### Crystals of space group I-4: locating a crystal with a chosen band gap

We search 10 crystals of space group I-4 for a band gap of 1.4 eV. The tolerance is 0.1 eV. Candidates are calculated one after the other with r2SCAN in VASP. Known values of volume per atom from earlier calculations:

```
candidate,volume per atom (Å³)
KLaZrSnO6,13.59
MgZnSi2As4,22.44
NaIn2AgSe4,29.26
BeCuSn2As4,23.01
CsLiTeO4,20.45
ZnAgAuGeTe4,30.19
BeCu2SnSe4,21.57
AlGaCu2Te4,27.37
Al5AsP4,20.93
Cd2SiSnAs4,26.11
```

This trend holds for crystals of space group I-4 in earlier results: a larger volume per atom mostly means a smaller band gap. It guides the next choice.

We start with Cd2SiSnAs4. It gives 0.5 eV. Since the value is too low, we try BeCuSn2As4. Its volume per atom of 23.01 Å³ is smaller. The result is 0.0 eV. The value for BeCuSn2As4 moved away from the target. Thus volume per atom is not the only factor. We go on. Since the value is too low, we try CsLiTeO4. Its volume per atom of 20.45 Å³ is smaller. The result is 3.7 eV. A linear estimate from the last two results points to a volume per atom near 22.04 Å³. The closest remaining candidate is MgZnSi2As4 (22.44 Å³). Its result is 1.5 eV. This crystal matches the target of 1.4 eV. No further candidates are needed.